The question here is at which biaxial strain in the (0001) plane the mean nearest-neighbour distance of Cr2O3 (R-3c) reaches 1.925 Å, within 0.001 Å, and calculations with rigid-ion Morse in LAMMPS are used to answer it. It should be kept in mind that the available settings are restricted to -3, -2, -1 and 0 %, and no calculation can be performed between or beyond them.

Starting at −2 %, one obtains 1.928 Å.

It is known that stretching a crystal usually moves its atoms apart. With the current value too high, this fixes the side on which the search must continue, and the run with −3 % returned 1.921 Å. No available setting gives a result within the tolerance. The target 1.925 Å falls between the results for the neighbouring settings −3 % and −2 %, yet both remain too far from it. Of these, −2 % comes closest, at 1.928 Å. Interpolating linearly between them, the target would be reached near −2.4 %.